## Search among crystals of space group R-3m for a target maximum atomic spin moment

The question is which of 13 crystals of space group R-3m has a maximum atomic spin moment equal to 2.445 μB to within 0.100 μB. Candidates are calculated one after another with LDA, using VASP 6.6.1.

The volume per atom of each candidate, known from earlier calculations, is listed below.

<table>
<tr><th>candidate</th><th>volume per atom (Å³)</th></tr>
<tr><td>Nb4CrN5</td><td>9.9</td></tr>
<tr><td>Sm2YZn4Cd</td><td>20.4</td></tr>
<tr><td>MnCdTeSe</td><td>20.8</td></tr>
<tr><td>Fe2Ni3</td><td>9.9</td></tr>
<tr><td>Cr2CO</td><td>8.4</td></tr>
<tr><td>TaVS2</td><td>14.0</td></tr>
<tr><td>CoW</td><td>12.8</td></tr>
<tr><td>Er2Al3Cu</td><td>17.9</td></tr>
<tr><td>Fe3Pt</td><td>12.2</td></tr>
<tr><td>Fe3Rh</td><td>11.6</td></tr>
<tr><td>FeW3</td><td>14.4</td></tr>
<tr><td>CoNi3</td><td>10.0</td></tr>
<tr><td>NiCu</td><td>10.4</td></tr>
</table>

The choice is guided by earlier results for crystals of space group R-3m: in these, the maximum atomic spin moment is mostly larger where the volume per atom is larger.

1. The search begins with MnCdTeSe, which gives 3.504 μB.
2. Since the value exceeds the target, the search moves to a smaller volume per atom. Er2Al3Cu, at 17.9 Å³, gives 2.400 μB.

The value lies within the tolerance around the target of 2.445 μB, so this crystal is the one sought.